For ZnPbS2 (R-3m), the pressure is to be found at which the minimum direct gap comes to 1.905 eV, with a tolerance of 0.009 eV. The runs are done with LAK in VASP. No settings other than 0, 2, 4 and 6 GPa are accessible for the runs.

At 0 GPa, a value of 1.765 eV is found in the first run.

Too low a value was returned by the first run, made at an extreme setting. This left settings on a single side, of which 2 GPa was taken next. It gave 1.831 eV.

The linear estimate from the last two runs is about 4.2 GPa. At 4 GPa, the closest setting available, 1.885 eV is obtained.

The value moved toward the target without reaching it. Going further, to 6 GPa, gives 1.929 eV.

No available setting gives a result within the tolerance. The target of 1.905 eV lies between the results for the neighbouring settings 4 GPa and 6 GPa, but neither result is close enough. The closest is 4 GPa, with 1.885 eV. A straight line between the two results reaches 1.905 eV at about 4.9 GPa.